We searched for the biaxial strain in the (0001) plane that gave Zr3NbC4 (R-3m) an in-plane stress of 9.39 GPa, within 1.00 GPa. The calculations used r2SCAN in VASP. Runs were possible only at -2, -1, +1 and +2 %.

The search began at +1 %, which gave 5.15 GPa.

So far the result was too low. It is known that more stretching needs more tensile stress. That pointed to +2 % as the next setting. The run gave 10.03 GPa.

That met the tolerance. The search was over after two runs.

Interpolating between the runs, exactly 9.39 GPa would have been reached at about +1.87 %.